The target is a minimum direct gap of 1.682 eV for Mg3BN3 (P4/mmm), with a tolerance of 0.007 eV. The strain along [001] under uniaxial stress is varied between runs, each calculated with HSE12s in VASP. The geometries on which these values rest were obtained by relaxation with HSE06. At settings other than 0, +0.5, +1 and +1.5 %, no runs could be done.

The search begins at 0 %, where the result is 1.626 eV. Since the search began at an end of the range and the result there is too low, only one side of the range is left to examine. The calculation at +0.5 % gives 1.678 eV. This lies within the tolerance, and the search ends after two runs.